Among 9 lead-doped crystals, we are looking for one whose substitution energy is 7.7 eV, to within 0.2 eV. Each candidate is calculated in turn with PBEsol in the unnamed code. From earlier calculations, we already know the distance to the site's neighbours of each candidate. The table below lists these values.

```json
[
  {"candidate": "Ag2SiTe3", "crystal structure": "Cmc2_1", "defect": "Pb-doped, cell of 36 atoms", "mean distance to neighbours (Å)": 3.16},
  {"candidate": "CuInS2", "crystal structure": "P-4m2", "defect": "Pb-doped, cell of 32 atoms", "mean distance to neighbours (Å)": 2.70},
  {"candidate": "Bi4Sb2Te9", "crystal structure": "–", "defect": "Pb-doped, sheet, cell of 30 atoms", "mean distance to neighbours (Å)": 3.17},
  {"candidate": "CaSb2", "crystal structure": "Cmcm", "defect": "Pb-doped, cell of 24 atoms", "mean distance to neighbours (Å)": 3.18},
  {"candidate": "MnAl12", "crystal structure": "Im-3", "defect": "Pb-doped, cell of 26 atoms", "mean distance to neighbours (Å)": 2.91},
  {"candidate": "Rh", "crystal structure": "fcc", "defect": "Pb-doped, cell of 27 atoms", "mean distance to neighbours (Å)": 2.74},
  {"candidate": "Zr2HfTiN4", "crystal structure": "P2/m", "defect": "Pb-doped, cell of 32 atoms", "mean distance to neighbours (Å)": 2.41},
  {"candidate": "YSc2InN4", "crystal structure": "I4/mmm", "defect": "Pb-doped, cell of 32 atoms", "mean distance to neighbours (Å)": 2.48},
  {"candidate": "In", "crystal structure": "I4/mmm", "defect": "Pb-doped, cell of 27 atoms", "mean distance to neighbours (Å)": 3.34}
]
```

Earlier results for lead-doped crystals show that those with a larger distance to the site's neighbours mostly have a lower substitution energy. We use this to guide the choice among the candidates. We begin with Pb-doped MnAl12, which gives 1.4 eV. The value lies below the target, so we turn to Pb-doped YSc2InN4, whose distance to the site's neighbours of 2.48 Å is smaller. It comes out at 6.3 eV. We are too low, which points to a crystal with a smaller distance to the site's neighbours. With 2.41 Å, Pb-doped Zr2HfTiN4 fits, and it gives 7.7 eV. With that, this crystal meets the target of 7.7 eV, and no further candidates need checking.